At which share of C replaced by B does the lattice parameter c of TiTa2NbC4 (Cmmm) reach 3.146 Å, within 0.001 Å? I answer this with PBEsol calculations in VASP 6.6.1. My calculations cover 0, 6.25, 12.5 and 25 % and nothing else.

At 6.25 %, the first result is 3.124 Å.

The result lies below the target, but the direction is not yet clear from one run, so I try 25 %. That gives 3.146 Å.

This falls within the tolerance, so I ended the search.